What biaxial strain in the (001) plane gives AlGaCo2Ag2O6 (Pmm2) the density we are after

You wanted to know what biaxial strain in the (001) plane brings the density of AlGaCo2Ag2O6 (Pmm2) to 6.070 g/cm³, give or take 0.010 g/cm³. I ran PBE calculations in the unnamed code to find out. I should mention that I'm limited to -1.2, 0, +1.2 and +2.4 %, and runs at any other setting aren't possible.

Starting at 0 %, I obtained 6.230 g/cm³. Because stretching a crystal usually lowers its density, a value that is too high tells you which side of the range to search. I therefore went to +1.2 % and got 6.154 g/cm³. A linear estimate from the last two points puts the target at roughly +2.5 %, so the next run was at +2.4 %, the closest available setting, giving 6.076 g/cm³. That falls within the tolerance, so no further runs were needed.